### Searching crystals of four elements for a target formation energy

Here there are 11 crystals of four elements, and the goal is the one whose formation energy comes to -1.00 eV/atom, within 0.10 eV/atom. Each candidate is calculated separately with PBE, using VASP 6.6.1. To guide the choice, this is the mean atomic mass of every candidate, already known:

| candidate | mean atomic mass (u) |
|---|---|
| Co2Pd3GeSb (Fd-3m) | 90 |
| GaTlTeSe (C2) | 120 |
| Ag2Au2SeS (Amm2) | 120 |
| SiGe2SnO8 (C2) | 35 |
| AlAu2PbO4 (P-3m1) | 87 |
| MgCd2SnO4 (P3m1) | 54 |
| Tb2HoNi7B2 (P6_3/mmc) | 76 |
| NbNiAsP (Pnma) | 64 |
| La2FeCoO6 (Fm-3m) | 49 |
| Sr4TaAlO8 (C2/m) | 49 |
| BaCaZr2O6 (Cmcm) | 46 |

Among earlier results for crystals of four elements, those with a higher mean atomic mass mostly have a higher formation energy, so that is what guides the choice here. First up is La2FeCoO6, which gives -2.33 eV/atom. Since that is too low, AlAu2PbO4, with a higher mean atomic mass of 87 u, is next. Result: -1.06 eV/atom. So the search stops here, since this crystal is the one we were after, found after two runs.